Among 13 crystals that contain tantalum, I searched for one with a density of states near the Fermi level within 0.04 states/eV per atom of 1.33 states/eV per atom, calculating the candidates one at a time with PBE in FLEUR. The structures used here were relaxed beforehand with r2SCAN. The known mean atomic mass of the candidates is as follows.

```
candidate         mean atomic mass (u)
ZrTaZnPt (P4mm)                 133.16
TaSiGe (P3_212)                  93.89
Ta2Nb4CN2 (C2)                   85.95
TiTaNb2C4 (P2/m)                 57.83
TaNbWC3 (P3m1)                   82.29
TaRu (P4/mmm)                   141.01
Ta3Al (P6_3/mmc)                142.46
TaWC2 (P4/mmm)                   97.20
TiTa2WSi4 (Pmm2)                 88.24
TaRu (CsCl type)                141.01
TaRu (R-3m)                     141.01
Ta4Nb2N3 (Cm)                   105.74
TaWC2 (Pmm2)                     97.20
```

Among crystals that contain tantalum, earlier results show that those with a higher mean atomic mass mostly have a higher density of states near the Fermi level. I used this to guide the choice.

For the first candidate, TiTaNb2C4, the density of states near the Fermi level is 0.35 states/eV per atom. Since the result is too low, the next candidate has a higher mean atomic mass. I chose ZrTaZnPt (133.16 u), which gives 0.93 states/eV per atom. That is too low, so I turned next to a crystal with a higher mean atomic mass: Ta3Al, whose mean atomic mass is 142.46 u. It gives 1.34 states/eV per atom. This is the crystal sought, with a value that matches 1.33 states/eV per atom within the tolerance.